For TaAgW3 (Cm), we look for the strain along [001] under uniaxial stress that brings the transverse strain to -0.6 %, allowing a tolerance of 0.1 %. Each run is a calculation with r2SCAN in VASP. We should keep in mind that runs can only be made at the following settings: -2, -1, +1 and +2 %.

The first run, at -1 %, gives 0.3 %.
The value so far is too high. Since a crystal that is stretched in one direction usually shrinks across it, the next setting should lie on the side this indicates, and so we take +2 %, which gives -0.6 %.
This meets the target: at +2 % the value is -0.6 %, after two runs in all.